### Searching crystals that contain indium for a given minimum direct gap

Which of 11 crystals that contain indium has a minimum direct gap of 1.7 eV, within 0.1 eV? The minimum direct gap is calculated for one candidate at a time, with LDA (VWN) in FLEUR. These calculations start from structures that had already been relaxed with PBEsol. The known values of the mean atomic mass for all candidates are as follows.

```
candidate	structure	mean atomic mass (u)
LiInC	P6_3/mmc	44.6
Al2InP3	P3m1	43.6
ScInN2	Cmmm	46.9
ScInN2	R-3m	46.9
LuScInN3	I4mm	62.8
InAlN2	R-3m	42.5
InP	zinc blende	72.9
ZnIn2S4	spinel	60.5
GaInO3	P6_3/mmc	46.5
YGa2InO6	R3	43.9
NaInS2	R-3m	50.5
```

Among crystals that contain indium, a higher mean atomic mass mostly goes with a smaller minimum direct gap, according to earlier results. The search uses this to choose the next candidate.

We start with ScInN2 (Cmmm), which gives 1.2 eV.

The result lies below the target. The next candidate therefore has a lower mean atomic mass: InAlN2, at 42.5 u, which gives 2.2 eV.

A linear estimate from the last two results places the target near a mean atomic mass of 44.7 u. The closest remaining candidate is LiInC (44.6 u), which yields 0.4 eV.

Next comes Al2InP3, whose mean atomic mass of 43.6 u is closest to the linear estimate of 43.1 u. Its result is 1.7 eV.

This crystal is the one that was looked for, and the search ends here.